# Which of the crystals that contain hafnium has the wanted formation energy?

The question here is which of 9 crystals that contain hafnium reaches a formation energy of −0.468 eV/atom, give or take 0.100 eV/atom. We calculated the formation energy one candidate at a time, using r2SCAN in GPAW 26.7.0. The table below lists the volume per atom of each candidate, taken from earlier calculations.

| candidate | structure | volume per atom (Å³) |
|---|---|---|
| Zr2HfSiC4 | P3m1 | 14.75 |
| SrHfTi2O6 | P4/mmm | 11.55 |
| HfGeO4 | Cmmm | 10.98 |
| SrHfAl2O6 | P4/mmm | 10.02 |
| ScHfGa4 | Pmma | 17.28 |
| HfTaVC2 | R3m | 12.54 |
| Zr3HfN4 | C2/m | 11.92 |
| HfTiV2Si8 | Cm | 14.18 |
| Hf4Mo2CN5 | P-3m1 | 11.21 |

Among crystals that contain hafnium, earlier results show that a higher formation energy is mostly found where the volume per atom is larger. This guided our choice.

The first candidate is SrHfAl2O6, and its formation energy comes out as −3.170 eV/atom.

That falls short of the target. Moving to a larger volume per atom, we tried Zr2HfSiC4 at 14.75 Å³, which gives −0.324 eV/atom.

From a straight line through the last two results, the target lies at a volume per atom of about 14.51 Å³. The nearest candidate left is HfTiV2Si8, with 14.18 Å³, giving −0.376 eV/atom.

Since this is within the tolerance of the target, we can stop here.